### Looking among crystals of space group R3m for one with a given shear modulus

Here the task is to pick, out of 11 crystals of space group R3m, one whose shear modulus is 83 GPa, within 3 GPa. Each candidate is run separately with PET-MAD-S 1.6+D3(BJ) in UPET.

Based on earlier calculations, the candidates have the following volume per atom:

| candidate | volume per atom (Å³) |
|---|---|
| Al3GaSbAs3 | 24.1 |
| AlIn4Sb2P3 | 27.7 |
| GaBP2 | 15.5 |
| Al4GaN5 | 10.5 |
| Zn2Cd3Se2S3 | 23.9 |
| BiSbSe3 | 27.9 |
| Zn4HgSe2S3 | 21.7 |
| ZnCdAsBr | 28.0 |
| BiSbTe3 | 33.9 |
| BiSbS3 | 25.0 |
| Bi3SbTe3Se3 | 31.1 |

Among crystals of space group R3m, a larger volume per atom mostly goes with a lower shear modulus, at least in earlier results. That is a useful guide here.

1. I began with ZnCdAsBr and got a shear modulus of 6 GPa.
2. Too low. Moving to a smaller volume per atom, the next candidate is GaBP2 at 15.5 Å³, giving 83 GPa.

Close enough: this is the crystal that was wanted.